# A crystal with the chosen band gap among crystals that contain indium

This entry searches 12 crystals that contain indium for one with a band gap of 3.1 eV, allowing 0.1 eV. I calculate candidates in turn with r2SCAN, using VASP. Before these calculations, all structures were relaxed with PBEsol.

Each candidate's mean atomic mass is already available and appears in the table below.

<table>
<tr><th>candidate</th><th>mean atomic mass (u)</th></tr>
<tr><td>In4Sb2PN (R3m)</td><td>93</td></tr>
<tr><td>Sc3GaInN5 (Cm)</td><td>39</td></tr>
<tr><td>GaInBN3 (Cm)</td><td>40</td></tr>
<tr><td>AlGa2In2N5 (Imm2)</td><td>47</td></tr>
<tr><td>InPS4 (I-4)</td><td>46</td></tr>
<tr><td>Al3InN4 (Cm)</td><td>31</td></tr>
<tr><td>Al5InN6 (Cm)</td><td>28</td></tr>
<tr><td>InAgS2 (R-3m)</td><td>72</td></tr>
<tr><td>ScAl2InSb4 (Pmm2)</td><td>88</td></tr>
<tr><td>AlGaInN3 (C2/m)</td><td>42</td></tr>
<tr><td>ScAl2InN4 (R-3m)</td><td>34</td></tr>
<tr><td>InRuF4 (P-43m)</td><td>49</td></tr>
</table>

Earlier results for crystals that contain indium show that those with a higher mean atomic mass mostly have a smaller band gap. This guides the choice of the next candidate.

Starting with InAgS2, the band gap is 0.2 eV. Below target. The next choice is Al5InN6, with a lower mean atomic mass of 28 u, giving 3.1 eV. The search is complete after two runs, since this crystal is the one that was looked for.